**Locating the biaxial strain in the (0001) plane at which NaLiS2 (P6_3/mmc) reaches a set minimum direct gap**

The question for NaLiS2 (P6_3/mmc) is which biaxial strain in the (0001) plane gives a minimum direct gap of 1.025 eV within 0.007 eV. Runs with PBE in Elk settle it. Runs are possible only at 0, +0.75, +1.5 and +2.25 %, so the answer is limited to these settings.

The first run, at +0.75 %, gives 0.934 eV. The result falls short of the target. To find the direction, we run at +2.25 % and obtain 1.028 eV. The result is close enough to 1.025 eV, and no further runs are needed. The runs suggest that exactly 1.025 eV corresponds to about +2.202 %.